At which biaxial strain in the (11-20) plane does the in-plane stress of Sc3GaCu2O8 (R-3m) reach 2.9 GPa, within 0.6 GPa? To answer this I ran calculations with PBE in the unnamed plane-wave code. Only the settings -3, -1.5, +1.5 and +3 % can be run, and no values in between.

The calculation at -1.5 %, the first of the series, gave -2.9 GPa.

It is known that more stretching needs more tensile stress. As the value was too low, the next run used +1.5 %, and the result was 2.9 GPa. With this result the target is met within the tolerance, after two runs.